# Finding the biaxial strain in the (0001) plane that gives AlGa3O6 (R3) the wanted strain normal to the plane

Goal: find the biaxial strain in the (0001) plane at which the strain normal to the plane of AlGa3O6 (R3) is −1.41 %, give or take 0.20 %. The calculations are done with MACE-MPA-0 in MACE. Only a fixed set of settings is available for runs, namely -3, -1.5, +1.5 and +3 %.

Starting at +3 %, we get −2.01 %. So far the result is too low. The physics helps here: a crystal that is stretched in a plane usually gets thinner across it. Following that, we go to +1.5 %, which gives −1.04 %. The search ends without a match. The target of −1.41 % lies between the results for +1.5 % and +3 %, which are neighbouring settings, but neither result is within the tolerance. The closest is +1.5 % with −1.04 %. A straight line between the two results would reach the target at about +2.1 %.